## Finding a crystal with a given minimum direct gap among crystals that contain silicon

The aim is to identify, among 15 crystals that contain silicon, one with a minimum direct gap of 2.234 eV (within 0.200 eV), calculating candidates one after another with PBE in VASP. All crystal structures were relaxed beforehand with PBEsol. The mean atomic mass is already known for every candidate and is listed below.

| candidate | structure | mean atomic mass (u) |
|---|---|---|
| ZrSiC2 | Cm | 35.83 |
| SrGaSiH | P3m1 | 46.61 |
| SiSeS | P1 | 46.37 |
| SiO2 | Pna2_1 | 20.03 |
| Mg2SiO4 | spinel | 20.10 |
| Sr4AlGa3Si4H4 | P3m1 | 43.94 |
| Zr2SiSnO8 | Cmm2 | 38.10 |
| Si3Ge3N8 | C2 | 29.59 |
| Hg6Si2O7 | C2/m | 91.45 |
| HfSiN2O | Cm | 50.12 |
| SiGeO4 | P2 | 27.45 |
| GeSiC2 | R3m | 31.18 |
| HfSi4CN8 | Pm | 29.64 |
| SiGe | Cc | 50.36 |
| TiSi3C4 | P3m1 | 22.52 |

Earlier results for crystals that contain silicon show that those with a higher mean atomic mass mostly have a smaller minimum direct gap. This trend guided the choice of candidates.

The search opens with Zr2SiSnO8, whose minimum direct gap comes out at 2.879 eV. The value lies above the target. The search therefore moves to SiSeS, whose mean atomic mass of 46.37 u is higher, and obtains 2.699 eV. Too high. A crystal with a higher mean atomic mass is chosen, SiGe (50.36 u), and gives 0.634 eV. Since the value is below the target, the next choice is SrGaSiH, whose mean atomic mass is lower at 46.61 u. The result is 1.205 eV. No crystal meeting the criterion was found. Taken together, the computed results and the search rule place the required mean atomic mass between 46.37 u and 46.61 u, and none of the candidates not yet computed lies in this window. The nearest value obtained was 2.699 eV, for SiSeS.